The aim was to find the biaxial strain in the (001) plane at which the band gap of Si5GeN8 (Pm) reached 3.439 eV, within 0.030 eV. This was answered with PBEsol calculations in VASP. Only the settings -1.5, 0, +1.5 and +3 % were available for the runs.

At 0 %, the first run gave 3.999 eV. The result exceeded the target, but a single run gave no direction. A second run at -1.5 % gave 4.112 eV.

The step had led away from the target, and a run on the other side at +1.5 % gave 3.740 eV. A straight line through the last two runs reached the target at about +3.9 %. The nearest setting available, +3 %, gave 3.449 eV. With this the target was reached within the tolerance. The search took four runs in total.

The following table lists the runs in the order they were made.

```
strain (%)	band gap (eV)
0	3.999
-1.5	4.112
1.5	3.740
3	3.449
```